### Finding a match for a specified change in volume per atom among point defects in crystals that contain molybdenum

We searched among 14 point defects in crystals that contain molybdenum for one with a change in volume per atom of -0.5 %, within 0.1 %, calculating the change in volume per atom with PBE+D3(BJ) in VASP for one candidate at a time.

For each candidate, the distance to the site's neighbours obtained in earlier calculations is given in the table below.

```
candidate,crystal structure,defect,mean distance to neighbours (Å)
WMoTeSe3,P3m1,"Nb-doped, cell of 24 atoms",2.6534
TaMoTe2S2,P-6m2,"Se-doped, cell of 24 atoms",2.6230
VMo3S8,P-6m2,4.17% Br,2.5285
W3MoTe4Se4,Pmm2,12.5% Bi,2.8712
ZrMoS4,P-6m2,25% As,2.8763
WMoSe2S2,P-6m2,"25% As, +1.5% biaxial strain in the (0001) plane",2.5788
TiMoSe2S2,P-6m2,"Cl-doped, cell of 24 atoms",2.5275
TiMoTe2Se2,P-6m2,"Br-doped, −0.8% biaxial strain in the (0001) plane, cell of 24 atoms",2.6224
MoSeS,P-6m2,12.5% P,2.4254
TaWMo2Se8,P3m1,"Bi-doped, cell of 36 atoms",3.0249
NbMoSe2S2,P3m1,"Sb-doped, cell of 24 atoms",2.7807
TaMoTe2Se2,Cm,"Bi-doped, cell of 24 atoms",2.8948
Mo4Te3Se2S3,P3m1,"Fe-doped, cell of 36 atoms",2.5242
WMo3Te4S4,Pm,25% P,2.4136
```

Earlier results for point defects in crystals that contain molybdenum link a larger distance to the site's neighbours to a larger change in volume per atom in most cases, and this tendency served as a guide in choosing among them.

The first candidate, Sb-doped NbMoSe2S2, gives a change in volume per atom of 0.2 %.

As the value lies above the target, the search continued with Nb-doped WMoTeSe3, which has a smaller distance to the site's neighbours of 2.6534 Å and gives 0.5 %.

The value for Nb-doped WMoTeSe3 departs further from the target, against the expected trend, so the distance to the site's neighbours evidently does not determine the outcome on its own. We nevertheless continued the search. As the value lies above the target, the search continued with MoSeS with 12.5% P, which has a smaller distance to the site's neighbours of 2.4254 Å and gives -1.2 %.

Going by a linear estimate through the last two results, the target lies at a distance to the site's neighbours near 2.5193 Å. Among the remaining crystals, Fe-doped Mo4Te3Se2S3 is closest with 2.5242 Å, and it gives -0.5 %.

This candidate is accordingly the crystal in question, which brought the search to an end.